## Finding the thickness of a hydrogen-capped film with (111) faces that gives Si (diamond) a chosen electron affinity

We want to know at which thickness of a hydrogen-capped film with (111) faces the electron affinity of Si (diamond) reaches 3.71 eV, within 0.01 eV. We answer this with RPBE calculations in SIESTA. Runs are available at 9.5, 12.6, 15.8 and 18.9 Å and at no other settings.

The search opens with a run at 9.5 Å, which gives 3.58 eV. With the starting setting at the edge of what is available and its result below the target, the search can only proceed in one direction. It moves to 15.8 Å, where the calculation returns 3.71 eV. The result is close enough to the target of 3.71 eV, and no further runs are needed.